We want the share of Se replaced by S at which ThSeO (P4/nmm) has a maximum zone-centre vibration frequency of 485.77 cm⁻¹, with a tolerance of 2.00 cm⁻¹. Each run is a PBEsol calculation in the unnamed plane-wave code. For this question, the set of allowed settings is fixed: 0, 25, 50, 75 and 100 %.

Starting at 100 %, the calculation gives 512.19 cm⁻¹. The result of the first run, made at the edge of the range of settings, was above the target. This leaves settings on one side only. Of these, 75 % is run next, with the result 505.71 cm⁻¹. The last step went the right way but not far enough. The next run is further on, at 25 %. It gives 492.29 cm⁻¹. A straight line through the last two runs reaches the target at about 1 %. The nearest available setting is 0 %, and it gives 481.61 cm⁻¹. Settings 0 % and 25 % bracket the target of 485.77 cm⁻¹, yet both results lie outside the tolerance, and no setting exists between them. The best available result is therefore 481.61 cm⁻¹, obtained with 0 %. Drawing a straight line between the two results gives about 10 % as the point where the target would be reached.